HfTa2WC4 (R3m): the biaxial strain in the (0001) plane that gives a mean nearest-neighbour distance of 2.1847 Å within 0.0010 Å is sought. Each run uses PBEsol in Quantum ESPRESSO 7.5. The available settings are -3, -2, -1 and 0 %, and no others can be run.

Run 1: -2 %, result 2.1933 Å. Current result: too high. Because stretching a crystal usually moves its atoms apart, -3 % is the setting to try next. The run gives 2.1846 Å. This is within tolerance of the target, so the search ends.